Target: a mean nearest-neighbour distance of 1.836 Å for HfW2GeO10 (Pmm2), within 0.001 Å. The setting varied is biaxial strain in the (001) plane, and the mean nearest-neighbour distance is calculated with PBEsol using VASP. Only the following settings can be checked: -3, -2, -1 and 0 %.

At 0 %, the starting point, the result is 1.850 Å. Current result: too high. It is known that stretching a crystal usually moves its atoms apart. That points to -2 %, which gives 1.836 Å. That is within tolerance of the target, so the search stops here.